Sought: the pressure that brings the mean nearest-neighbour distance of Ge4Te2SeS (Pm) to 2.602 Å, within 0.001 Å. Each run uses rev-vdW-DF2 in VASP. Only the settings 0, 1.5, 3 and 4.5 GPa are available for calculation, and no values in between can be run.

A first run at 0 GPa yields 2.628 Å. It is known that pressure usually brings the atoms closer together. Because the current value is too high, the next run used 3 GPa and obtained 2.610 Å. The last two runs, joined by a straight line, point to about 4.3 GPa. At 4.5 GPa, the nearest available setting, the result is 2.602 Å. This is within the tolerance. The search is complete after three runs.